Which of 17 crystals of space group Cm has a maximum zone-centre phonon frequency without LO shift of 632.01 cm⁻¹, within 20.00 cm⁻¹? The maximum zone-centre phonon frequency without LO shift was calculated for one candidate at a time with PET-OMAD-S in UPET 0.3.1. The following table lists the bulk modulus of each candidate, taken from earlier calculations.

```
candidate,bulk modulus (GPa)
ZnAlRe2Mo2,217.8
Zr2WMoN4,282.2
Si2Ge2C,107.6
GaInS3,57.9
Ga4B3P7,105.6
GaInSb2,43.6
Zn3CdS4,70.9
ZnCd6S7,61.4
ZrSi2Ge2C,100.1
Al2In3SbP4,64.1
In5AsP2N2,80.0
Ge11C3,95.2
Al6Sb2As3P,62.6
Si7Ge3C4,132.5
Al5AsP4,79.5
Si6Ge5Sn,71.9
In4BP5,73.5
```

Within crystals of space group Cm, the bulk modulus and the maximum zone-centre phonon frequency without LO shift have mostly risen together in earlier results, those with a higher bulk modulus having a higher maximum zone-centre phonon frequency without LO shift. The next candidate is chosen accordingly.

The value obtained for ZrSi2Ge2C, the starting candidate, is 816.26 cm⁻¹.

As the result exceeds the target, the search moves to a lower bulk modulus. The next candidate, GaInSb2 (43.6 GPa), yields 205.48 cm⁻¹.

Linear estimate from the last two points: target at a bulk modulus of about 83.1 GPa. Closest remaining candidate: In5AsP2N2, at 80.0 GPa. Result: 523.55 cm⁻¹.

Linear estimate from the last two results: a bulk modulus of about 92.4 GPa. The closest remaining candidate is Ge11C3, at 95.2 GPa. It gives 620.45 cm⁻¹.

The result falls within the tolerance, so this crystal is the one that was looked for, and the search ends after four runs.